Runs with SevenNet-l3i5+D3(BJ) in SevenNet were made to find the strain along [001] under uniaxial stress at which YSc4GaN6 (P4mm) had a mean nearest-neighbour distance of 2.158 Å, within 0.003 Å. The workflow allowed runs at -2, -1, 0, +1 and +2 % and at no other settings.

At 0 %, the first run gave 2.177 Å. Because stretching a crystal usually moves its atoms apart, a result that was too high indicated which side to search next. The workflow ran -2 % and obtained 2.152 Å.

Because the target lay between the results for -2 % and 0 %, the search continued at -1 %. This gave 2.167 Å. No available setting met the tolerance. Settings -2 % and -1 % were neighbours whose results bracketed the target of 2.158 Å, yet both fell outside the tolerance. The closest result, 2.152 Å, came from -2 %. Linear interpolation between them placed the target at about -1.6 %.